### Finding a crystal with a specified formation energy among crystals that contain aluminium

For 9 crystals that contain aluminium, the aim is to find one with a formation energy of -0.166 eV/atom (tolerance 0.020 eV/atom). The formation energy was obtained one candidate at a time, using PBE in VASP 6.6.1. From earlier calculations, mean nearest-neighbour distance is available for every candidate and is given in the table below.

| candidate | mean nearest-neighbour distance (Å) |
|---|---|
| Ta4Al8Cu3Pt (Immm) | 2.71 |
| RbHf2AlS5O (Amm2) | 2.31 |
| AlGa5Sb6 (C222) | 2.69 |
| TiAl2 (Cmmm) | 2.73 |
| Al2GaP3 (Cc) | 2.38 |
| Al2Cu2Pt (R3m) | 2.59 |
| EuZnAlP2 (P2/m) | 2.54 |
| Al2InSb3 (Imm2) | 2.72 |
| Al5Sb4P (R3m) | 2.60 |

Since earlier results for crystals that contain aluminium show that a higher formation energy is mostly found together with a larger mean nearest-neighbour distance, the candidates were chosen accordingly.

Al2GaP3 was calculated first and gives -0.559 eV/atom. Too low a value is obtained, so the search moves to a larger mean nearest-neighbour distance. Al2Cu2Pt, at 2.59 Å, gives -0.262 eV/atom. The linear estimate based on the last two points gives a mean nearest-neighbour distance of about 2.66 Å. Among the candidates not yet calculated, AlGa5Sb6 is closest at 2.69 Å. It gives -0.163 eV/atom. This crystal meets the tolerance and is the one that was looked for.